**Strain along [010] under uniaxial stress and the transverse strain of FeTeSe (Pmn2_1)**

The aim is to find the strain along [010] under uniaxial stress at which the transverse strain of FeTeSe (Pmn2_1) reaches 0.21 %, within 0.04 %. Calculations with PET-OMat-S in UPET are used to answer this. Because the runs were restricted to -1.5, -0.75, +0.75 and +1.5 %, intermediate settings are not considered here.

Starting at -1.5 %, the calculation returns 0.39 %.

It is known that a crystal that is stretched in one direction usually shrinks across it. With the current value too high, the search therefore continues at -0.75 %, where the result is 0.20 %. In total two runs were needed, as this result falls within the tolerance.